Wanted is the pressure at which the density of Mo3Ge (Pm-3n) comes to 10.19 g/cm³, give or take 0.01 g/cm³. The answer comes from calculations with PBEsol in the unnamed plane-wave code. Results can be obtained at 0, 0.3, 0.7, 1.5, 3 and 5 GPa only.

The search begins at 0 GPa, which gives 10.13 g/cm³. So far the value is too low. It is known that pressure raises the density. This points to 1.5 GPa as the next setting. The result is 10.18 g/cm³. With 10.18 g/cm³ at 1.5 GPa, the target of 10.19 g/cm³ is met.